The goal is a volume per atom of 28.86 Å³ for Sn3Te2Se (P-3m1), within 0.03 Å³. We look for the biaxial strain in the (0001) plane that gives it. The runs use WC in GPAW. There are runs at -2.25, -1.5, -0.75 and 0 %. Those are the only settings we can use.

The first run is at 0 %. It gives 29.34 Å³. Right now we are too high. From physics, stretching a crystal usually gives it more volume. So the next run should use -1.5 %. That run gives 28.92 Å³. That step went the right way, but not far enough. So we go further, to -2.25 %. It gives 28.78 Å³. The target 28.86 Å³ is between two neighbouring settings, -2.25 % and -1.5 %. Each result is outside the tolerance. The closer of the two is -1.5 %, which gives 28.92 Å³. If we connect the two results with a straight line, it reaches the target at about -1.82 %.